Among 11 crystals that contain indium, we seek one with a band gap of 2.315 eV within 0.100 eV. The calculations use HSE03 as implemented in the unnamed plane-wave code, one candidate at a time. We used structures relaxed previously with PBEsol.

We list the candidates together with their known mean atomic masses.

```json
[
  {"candidate": "Sc2AlIn2N5 (R3m)", "mean atomic mass (u)": 42},
  {"candidate": "In2Pb3O5F2 (I4/mmm)", "mean atomic mass (u)": 81},
  {"candidate": "Al2In2Sb3As (Cmm2)", "mean atomic mass (u)": 90},
  {"candidate": "ScInO3 (R3c)", "mean atomic mass (u)": 42},
  {"candidate": "InCuSn2O6 (Pmm2)", "mean atomic mass (u)": 51},
  {"candidate": "In3Au12Sb (Fmm2)", "mean atomic mass (u)": 177},
  {"candidate": "Al3InN4 (P3m1)", "mean atomic mass (u)": 31},
  {"candidate": "In6Sb3As2P (P3m1)", "mean atomic mass (u)": 103},
  {"candidate": "AlGa3In2As6 (Cm)", "mean atomic mass (u)": 76},
  {"candidate": "Al3InSb3As (R3m)", "mean atomic mass (u)": 79},
  {"candidate": "Al4GaIn7N12 (P3m1)", "mean atomic mass (u)": 48}
]
```

In earlier results for crystals that contain indium, a higher mean atomic mass usually accompanies a smaller band gap. Candidates are chosen with this in mind. The first candidate is AlGa3In2As6. Its band gap comes out as 0.795 eV. The result undershoots. A lower mean atomic mass should help, so we take Al3InN4 (31 u). It returns 2.371 eV. The search is complete after two runs, as this crystal meets the target within the tolerance.